To find the crystal among 8 crystals that contain selenium whose maximum atomic spin moment is 0.703 μB, within 0.040 μB, the candidates were calculated one by one with SIESTA 5.4.2 at the optB88-vdW level. These calculations start from crystal structures which had been relaxed with PBE+D3(BJ) beforehand.

The density of states near the Fermi level of each candidate is already known from earlier calculations and is listed in the table below.

```
candidate,structure,DOS within 0.2 eV of the Fermi level (states/eV per atom)
VPtSe4,P-3m1,0.453
VWSeS3,P3m1,0.386
Mn4Te3Se,P4mm,0.732
ReWSe4,P-6m2,0.611
VInSe2S2,P-6m2,0.663
VWSe2S2,P-6m2,0.396
HfTaVSe6,P3m1,0.454
Fe4Te3Se,P4mm,0.711
```

Since earlier results for crystals that contain selenium show that a higher density of states near the Fermi level generally comes with a larger maximum atomic spin moment, this was used as a guide in the search.

The search begins with VPtSe4, for which the calculation gives 1.437 μB.

The value is above the target, so the search moves to a candidate with a lower density of states near the Fermi level. This is VWSeS3, whose density of states near the Fermi level is 0.386 states/eV per atom, and it gives 0.572 μB.

A straight line through the last two results puts the target at a density of states near the Fermi level of about 0.396 states/eV per atom. Of the remaining candidates, VWSe2S2 comes closest with 0.396 states/eV per atom, and it gives 0.710 μB.

This is close enough to the target of 0.703 μB, so this crystal is the one that was sought, found after three runs.